## Picking out a crystal of wanted mean nearest-neighbour distance from crystals of space group R3m

Among 14 crystals of space group R3m, we look for a mean nearest-neighbour distance of 1.96 Å within 0.04 Å. Candidates are run one after another with rVV10 in the unnamed code.

The candidates and their known mean atomic masses are as follows.

<table>
<tr><th>candidate</th><th>mean atomic mass (u)</th></tr>
<tr><td>Si4GeC3</td><td>27.6</td></tr>
<tr><td>TaS2</td><td>81.7</td></tr>
<tr><td>MoO2</td><td>42.6</td></tr>
<tr><td>TiS2</td><td>37.3</td></tr>
<tr><td>BiSbTeSe2</td><td>123.3</td></tr>
<tr><td>GaInSe2</td><td>85.6</td></tr>
<tr><td>SiSnPbC</td><td>91.5</td></tr>
<tr><td>Au2Bi2PNCl2</td><td>116.0</td></tr>
<tr><td>NbTe2</td><td>116.0</td></tr>
<tr><td>Sc2TeS2</td><td>56.3</td></tr>
<tr><td>InSbTe2Se</td><td>114.2</td></tr>
<tr><td>WTeS</td><td>114.5</td></tr>
<tr><td>GeSb2Te2S2</td><td>90.8</td></tr>
<tr><td>BP</td><td>20.9</td></tr>
</table>

The choice is guided by earlier results for crystals of space group R3m: where the mean atomic mass is higher, the mean nearest-neighbour distance is mostly larger as well.

First up is WTeS: 2.56 Å. Above target, so we choose a lower mean atomic mass. Sc2TeS2 (56.3 u) gives 2.66 Å. With Sc2TeS2, the value moved away from the target despite the rule of thumb. Since mean atomic mass does not settle it alone, the search continues. With the result too high, we turn to BP, which has a lower mean atomic mass (20.9 u). Result: 1.86 Å. The linear estimate from the last two results is a mean atomic mass of about 25.3 u. Si4GeC3, with 27.6 u, is nearest among those left and gives 1.97 Å. With this result, the crystal that was looked for is found after four runs.